We have 9 crystals that contain copper and want one with a maximum zone-centre phonon frequency without LO shift of 332 cm⁻¹, within 6 cm⁻¹. The maximum zone-centre phonon frequency without LO shift is calculated for one candidate at a time, with PET-MAD-S 1.6 using UPET. Each candidate's mean nearest-neighbour distance has been calculated before, and the values are summarised below.

| candidate | mean nearest-neighbour distance (Å) |
|---|---|
| Cu3Bi (Fm-3m) | 2.744 |
| AlCuAg2 (Pmm2) | 2.705 |
| ZnCuSn (Fmmm) | 2.648 |
| Al3CuAg (P3m1) | 2.516 |
| Al6CuRu2 (C2/m) | 2.560 |
| CdCuS2 (P3m1) | 2.353 |
| NiCu2 (I4/mmm) | 2.484 |
| BaCuTe2 (P4/nmm) | 2.825 |
| CuIr (WC type) | 2.631 |

The choice is guided by earlier results for crystals that contain copper. In these, a larger mean nearest-neighbour distance mostly comes with a lower maximum zone-centre phonon frequency without LO shift. First we calculate ZnCuSn and obtain 227 cm⁻¹. As the value falls short of the target, a crystal with a smaller mean nearest-neighbour distance is chosen next. This is NiCu2, at 2.484 Å, and the result is 252 cm⁻¹. That is too low, so the next candidate should have a smaller mean nearest-neighbour distance: CdCuS2, at 2.353 Å. It gives 332 cm⁻¹. With this result the search ends: this crystal is the one that was looked for.